Here the share of Se replaced by Te serves as the setting to be tuned. The goal is a density of states near the Fermi level of 0.358 states/eV per atom for PtSe2 (CdI2 type), within 0.007 states/eV per atom, as calculated with r2SCAN+D3(BJ) in the unnamed plane-wave code. Each calculation must use one of the settings 0, 16.7, 66.7, 83.3 and 100 %. Settings outside this list are not available.

The first run, at 0 %, gives 0.189 states/eV per atom. The first run was made at an extreme setting. Its result was too low. This left only the settings on one side as candidates. The next choice was 66.7 %, which gave 0.333 states/eV per atom. Following a straight line through the two latest results, the target should lie near 78 %. The run is made at 83.3 % and yields 0.355 states/eV per atom. This value is within the tolerance. The search ends after three runs.